We seek the pressure at which the minimum direct gap of AlInSbP (Pmm2) comes to 1.274 eV, within 0.005 eV. Each run is a calculation with B3PW91 in PySCF. The structures used here come from an earlier relaxation with r2SCAN. Only the settings 0, 0.5, 1 and 2 GPa can be computed.

A first calculation at 1 GPa gives 1.297 eV.

The first result is too high. A second run at 0 GPa is needed to see the trend, and it gives 1.245 eV.

A straight line through the last two runs reaches the target at about 0.56 GPa. The nearest available setting is 0.5 GPa, and it gives 1.272 eV.

With this result the target is met within the tolerance. In total the search took three runs.